To find where the lattice parameter a of Al2Au (antifluorite) comes to 6.084 Å, within 0.004 Å, we vary the share of Al replaced by Ga and calculate each setting with PBEsol in VASP. Only the settings 0, 37.5, 50, 75 and 100 % are available for calculation.

The first run, at 37.5 %, gives 6.014 Å. That is too low, and one run does not show which way to go, so we try 50 %. It gives 6.018 Å. Still short of the target, we push on to 75 %, which returns 6.044 Å. The direction is right, the distance not yet. At 100 %, the value is 6.087 Å. This one is within the tolerance, and the search finishes.

Here are all the runs, in the order they were made.

```
share replaced (%)  a (Å)
37.5                6.014
50                  6.018
75                  6.044
100                 6.087
```